Identifying a crystal of specified minimum direct gap among crystals that contain selenium

Calculations with r2SCAN+rVV10, performed in VASP for one candidate at a time, are used to find which of 8 crystals that contain selenium has a minimum direct gap of 2.65 eV to within 0.03 eV. The crystal structures used in these calculations had previously been relaxed with PBE+D3(BJ).

The following table gives the known mean atomic mass for every candidate.

```json
[
  {"candidate": "In4Se3S", "structure": "P-6m2", "mean atomic mass (u)": 91},
  {"candidate": "W2TeSe3", "structure": "Pmn2_1", "mean atomic mass (u)": 122},
  {"candidate": "HfPtSe3S", "structure": "P3m1", "mean atomic mass (u)": 107},
  {"candidate": "Ga4Se3S", "structure": "P-6m2", "mean atomic mass (u)": 68},
  {"candidate": "W4SeS7", "structure": "Cm", "mean atomic mass (u)": 87},
  {"candidate": "Al4TeSe2S", "structure": "P3m1", "mean atomic mass (u)": 53},
  {"candidate": "Mo2SeS3", "structure": "P2/m", "mean atomic mass (u)": 61},
  {"candidate": "Al4Se3S", "structure": "P-6m2", "mean atomic mass (u)": 47}
]
```

Earlier results for crystals that contain selenium show that those with a higher mean atomic mass mostly have a smaller minimum direct gap. This guides the choice of candidates.

The first calculation, for Mo2SeS3, gives 1.42 eV. This is too low, so a crystal with a lower mean atomic mass is taken next. The choice is Al4Se3S, with a mean atomic mass of 47 u, and it gives 2.67 eV. It is thus the crystal that was sought, and the search ends here.